Candidates: 11 films that contain magnesium. Wanted: an ionisation energy of 7.1 eV, allowing 0.1 eV. Each is calculated in turn with PBE in VASP 6.6.1.

Previously calculated mean nearest-neighbour distance per candidate:

```
candidate         crystal structure                    film  mean nearest-neighbour distance (Å)
Mg3CdO4(010)                   C2/m                   7.7 Å                               2.0755
MgF2(100)                    rutile                   4.7 Å                               1.9339
Mg5Te3Se2(100)                 C2/m                  18.3 Å                               2.7528
Mg2ZnCdO4(11-20)               P3m1                   5.0 Å                               1.9588
MgZn2HgO4(11-20)               P3m1                   5.0 Å                               1.9446
MgGeO3(001)                    C2/m                  11.8 Å                               1.8753
MgSnTeC(11-20)                    –  8 Å, Te at the surface                               2.2942
Mg2ZnTe2S(11-20)               P3m1                   4.3 Å                               2.5138
Mg3PN(100)                     Pnma                  11.8 Å                               2.1812
CaMg2Bi2(0001)                P-3m1                   7.6 Å                               2.9519
Mg5ZnO6(10-10)                 P31m                   9.9 Å                               1.9495
```

Guide for the search: among films that contain magnesium, the mean nearest-neighbour distance and the ionisation energy have mostly moved in opposite directions in earlier results, a larger mean nearest-neighbour distance going with a lower ionisation energy.

Started with MgSnTeC(11-20). Its ionisation energy comes out at 4.5 eV. Since the last result is too low, tried MgGeO3(001) (a smaller mean nearest-neighbour distance, 1.8753 Å) and got 7.1 eV. This crystal meets the target of 7.1 eV. Search ended after two runs.